# Screening crystals that contain sulfur by minimum direct gap

This part looks for a crystal among 10 crystals that contain sulfur whose minimum direct gap is 0.267 eV, with a tolerance of 0.050 eV. Candidates are calculated one after the other with PBEsol+D3, using PySCF. The crystal structures used here had been relaxed beforehand with a different method, PBE+D3(BJ). Each candidate's mean atomic mass is known in advance and appears in the table below.

```
candidate  structure  mean atomic mass (u)
Ga4Se3S         P3m1                  68.5
In4Se3S         P3m1                  91.0
Sb2S2IBr      Pmn2_1                  85.7
SnS2          P6_3mc                  60.9
In2SeS        P2_1/m                  85.2
SnS2       CdI2 type                  60.9
In3Se2S           Cm                  89.1
InS         P6_3/mmc                  73.4
Sn2SeS3         P3m1                  68.8
In4Se3S           Cm                  91.0
```

For crystals that contain sulfur, previous calculations suggest that a higher mean atomic mass usually goes together with a smaller value of the minimum direct gap. The search made use of this trend.

Sn2SeS3 is calculated first, with a result of 1.004 eV. This is too high, so the next candidate has a higher mean atomic mass: Sb2S2IBr, with 85.7 u. It gives 1.658 eV. Against the rule of thumb, Sb2S2IBr gives a value further from the target. So the mean atomic mass is only a rough guide, and more candidates are tried. Since the result is above the target, a crystal with a higher mean atomic mass is chosen next. This is In4Se3S (Cm), whose mean atomic mass is 91.0 u, and it gives 0.244 eV. This result is close enough to the target of 0.267 eV, so the search ends with this crystal after three runs.